The target is a volume per atom of 31.16 Å³ for Hg2TeSe (P3m1), within 0.02 Å³. We calculate with LDA in CP2K to locate the strain along [11-20] under uniaxial stress that gives it. Runs are available at -2.4, -1.2, 0, +1.2 and +2.4 % and at no other setting.

We start at 0 % and obtain 31.01 Å³.

It is known that stretching a crystal usually gives it more volume. As the present result is too low, the search continues with +1.2 % and finds 31.10 Å³.

From the last two runs, a linear estimate puts the target at about +2.0 %. The run at +2.4 %, the nearest available setting, returns 31.17 Å³.

The value is close enough to the target, so the search concludes after three runs.